Which of the crystals of four elements comes closest to the target mean nearest-neighbour distance

We set out to find which of 12 crystals of four elements has a mean nearest-neighbour distance of 2.770 Å, within 0.040 Å, calculating the mean nearest-neighbour distance with r2SCAN in the unnamed code for one candidate at a time.

The following table lists the candidates together with their mean atomic mass, known in advance.

```
candidate          mean atomic mass (u)
K2AlInTe4 (I-42m)                    91
Ca2TiPtO6 (I4/m)                     42
CsKPdBr4 (Pmmm)                      85
Cs2LiSbI6 (Fm-3m)                   116
Zn3Si2GeP6 (C2)                      43
Nb2Ge2SnC (I-4m2)                    77
LaYGa2O6 (I-42m)                     46
Mg4HfTiO8 (C2/m)                     32
ZnCd2C3N6 (C2/m)                     34
Ti3MoCN (Imm2)                       44
V3Al2MoN2 (P3m1)                     41
Al3GaAs3P (Pm)                       51
```

Among crystals of four elements, a higher mean atomic mass has generally gone together with a larger mean nearest-neighbour distance in earlier results, so the search was steered accordingly.

The first candidate was LaYGa2O6, whose mean nearest-neighbour distance came out as 2.047 Å. As that fell short of the target, CsKPdBr4 followed, a crystal with a higher mean atomic mass (85 u), and it gave 2.775 Å. The search therefore stopped with this crystal as the one being looked for.